The aim is to find the biaxial strain in the (001) plane that brings the mean nearest-neighbour distance of Co3SiGe (Cmcm) to 2.3087 Å with a tolerance of 0.0010 Å. Calculations are carried out at the PET-OMat-S level in UPET 0.3.1. The search is restricted to the discrete settings -2.4, -1.6, -0.8 and 0 %.

A first run is performed at -2.4 % and gives 2.2952 Å.

The present value is too low. Because stretching a crystal usually moves its atoms apart, the appropriate next setting is -0.8 %, and this yields 2.3087 Å.

The result agrees with 2.3087 Å to within the tolerance, so the search ends here, after two runs in total.